The goal is a mean nearest-neighbour distance of 1.95 Å, with a tolerance of 0.03 Å. We go through 11 crystals that contain aluminium one at a time and calculate the mean nearest-neighbour distance with r2SCAN+D4 in VASP 6.6.1.

The mean atomic mass of each candidate is already known and appears in the table below.

| candidate | structure | mean atomic mass (u) |
|---|---|---|
| LaAlO3 | Imma | 43 |
| AlNO4 | I-4 | 17 |
| BaAl4 | I4/mmm | 49 |
| InAlN2 | P-4m2 | 42 |
| Al2Ga3As5 | R3m | 64 |
| AlIn3N4 | P-43m | 53 |
| Al2Au | antifluorite | 84 |
| AlGaIn2Te2Se2 | Pm | 92 |
| GaAlAs2 | P-4m2 | 62 |
| GaAlN2 | P3m1 | 31 |
| AlInP2 | P3m1 | 51 |

The search draws on earlier results for crystals that contain aluminium, which show that a higher mean atomic mass mostly comes with a larger mean nearest-neighbour distance. For the first candidate, GaAlN2, the calculation yields a mean nearest-neighbour distance of 1.90 Å. Since the value is too low, the next choice is InAlN2, with a higher mean atomic mass of 42 u. The calculation returns 1.97 Å. This crystal matches the target of 1.95 Å, so no further candidate is needed.